Using PBE+U in Quantum ESPRESSO, we calculate the minimum direct gap of 10 crystals that contain copper one by one until we find a minimum direct gap of 3.0 eV within 0.1 eV. Keep in mind that the geometries come from a PBEsol relaxation carried out beforehand.

The mean atomic mass is already known for every candidate and is listed below.

| candidate | mean atomic mass (u) |
|---|---|
| ScGaCu2O4 (P-3m1) | 38 |
| CuAgO (Cmme) | 62 |
| GaInCu2O4 (P-3m1) | 47 |
| CuSbSeO (R3m) | 70 |
| YCuO2 (R-3m) | 46 |
| AlGaCu2O4 (P-3m1) | 36 |
| Cu4NCl (P-43m) | 51 |
| ScInCu2O4 (C2/m) | 44 |
| Cu4NF (P-43m) | 48 |
| Cu4BrN (P-43m) | 58 |

Previous results for crystals that contain copper indicate that the minimum direct gap is mostly smaller when the mean atomic mass is higher. That helps us choose among the candidates. For ScGaCu2O4, the first crystal we calculate, the minimum direct gap is 2.4 eV. With the value too low, the next choice is AlGaCu2O4, which has a lower mean atomic mass of 36 u and gives 3.0 eV. The search ends here, since this is the crystal we wanted.